## Crystals of three elements screened for bulk modulus

Among 8 crystals of three elements, I searched for one with a bulk modulus of 18.15 GPa, within 3.00 GPa. The calculations used vdW-DF-cx in SIESTA, one candidate per run.

Earlier calculations give the volume per atom of each candidate. Here they are:

| candidate | volume per atom (Å³) |
|---|---|
| CsSnI3 (cubic perovskite) | 48.1 |
| Zn2AgAu (Heusler) | 15.3 |
| LiIn2Rh (Heusler) | 17.1 |
| HfSeS (P2/m) | 23.0 |
| LuTlCu2 (Heusler) | 17.3 |
| Zn4TeSe3 (P-43m) | 24.8 |
| Mg2PI (R3m) | 30.5 |
| Li2InPd (F-43m) | 16.3 |

For crystals of three elements, earlier results link the two properties in opposite directions. Those with a larger volume per atom mostly have a lower bulk modulus. I picked candidates on that basis.

The search began with HfSeS. That gives 39.41 GPa. The value is too high. Next came Mg2PI, with a larger volume per atom of 30.5 Å³. That gives 26.93 GPa. That is too high. So the next candidate has a larger volume per atom: CsSnI3, at 48.1 Å³. It gives 18.16 GPa. That settles it, after three runs in total.